This section searches 8 crystals of space group Pmm2 for a longitudinal speed of sound of 3.6 km/s within 0.1 km/s, calculating one candidate at a time with PBEsol in VASP.

The mean nearest-neighbour distance of each candidate is known from earlier calculations and is listed in the following table.

| candidate | mean nearest-neighbour distance (Å) |
|---|---|
| Al4SbAs3 | 2.4875 |
| TiWN2 | 2.1366 |
| TlCuSeS | 2.3899 |
| GaCuSeS | 2.3043 |
| InCuSeS | 2.3686 |
| BaZr2PbO6 | 2.1835 |
| Cd3HgSe2S2 | 2.5737 |
| Al2GaBSb4 | 2.5415 |

In earlier results for crystals of space group Pmm2, the mean nearest-neighbour distance and the longitudinal speed of sound mostly move in opposite directions, a larger mean nearest-neighbour distance corresponding to a lower longitudinal speed of sound. This trend directs the search.

The search begins with TiWN2. Its longitudinal speed of sound is 7.9 km/s. The value lies above the target. Choosing a larger mean nearest-neighbour distance, the next candidate is Cd3HgSe2S2 at 2.5737 Å, giving 3.6 km/s. The crystal sought has thereby been found, after two runs in total.